For Si3Ge2SnN8 (Pm), the pressure is sought at which the lattice parameter c equals 8.0344 Å within 0.0100 Å. The search uses PET-OMat-S as implemented in UPET. Calculations can be run only at the following settings: 0, 5, 10 and 15 GPa.

A first calculation at 15 GPa returns 7.7403 Å.

It is known that pressure usually shortens the lattice parameters. With the present value too low, the search therefore moves to 10 GPa, which returns 7.8253 Å.

On a linear estimate from the two most recent runs, the target lies near −2.3 GPa. A run at 0 GPa, the nearest available setting, gives 8.0298 Å.

The result is within tolerance, which concludes the search.